**Finding the biaxial strain in the (010) plane that gives Ge2N2O (Cmc2_1) a chosen minimum direct gap**

Let us ask at what biaxial strain in the (010) plane the minimum direct gap of Ge2N2O (Cmc2_1) equals 3.39 eV, allowing a tolerance of 0.02 eV. The answer comes from calculations with rSCAN, made in VASP. A word on the structures: they were relaxed with PBE before the calculations reported here. Only a discrete set of settings can be examined here, namely -3, -2, -1 and 0 %.

The search starts at 0 %, where the calculation gives 3.12 eV. Because the opening run used a setting at the end of the range and fell short, every remaining candidate lies on a single side of it. We take -2 % next and obtain 3.39 eV. The target of 3.39 eV is thus met within the tolerance, and the search ends.